A prescribed mean nearest-neighbour distance for TiRuBi2O6 (C2/m) and the pressure required to reach it

For TiRuBi2O6 (C2/m), the pressure is sought at which the mean nearest-neighbour distance amounts to 2.034 Å, with a tolerance of 0.001 Å. Calculations with r2SCAN in VASP serve to find it. The settings open to calculation are restricted to 0, 4, 8, 12 and 16 GPa.

The first run, at 12 GPa, gives 2.012 Å.

The value obtained so far is too low. Since pressure usually brings the atoms closer together, the next run is made at 4 GPa, which gives 2.026 Å.

If the last two runs are joined by a straight line, the target is reached at about -0.6 GPa. The nearest setting that can be used is 0 GPa, where the value is 2.034 Å.

The deviation from the target of 2.034 Å is within the tolerance, so the search stops here, after three runs in all.

All runs described in the preceding paragraphs are collected in the following table, in the order in which they were performed.

```
pressure (GPa)  mean nearest-neighbour distance (Å)
12                                            2.012
4                                             2.026
0                                             2.034
```